## Finding the strain along [11-20] under uniaxial stress that gives Si5Ge (P3m1) a set volume per atom

At which strain along [11-20] under uniaxial stress does Si5Ge (P3m1) reach a volume per atom of 20.31 Å³, within 0.03 Å³? PET-MAD-S 1.6 calculations in UPET 0.3.1 answer this. The calculations can be run at -2.4, -1.2, 0, +1.2 and +2.4 % and at no other setting.

The first run, at 0 %, gives 20.60 Å³. The value is too high. Since stretching a crystal usually gives it more volume, the next setting is -1.2 %, which gives 20.45 Å³. The last two runs, joined by a straight line, point to about -2.3 %. At -2.4 %, the closest available, the result is 20.31 Å³. This is within the tolerance of the target, so the search ends.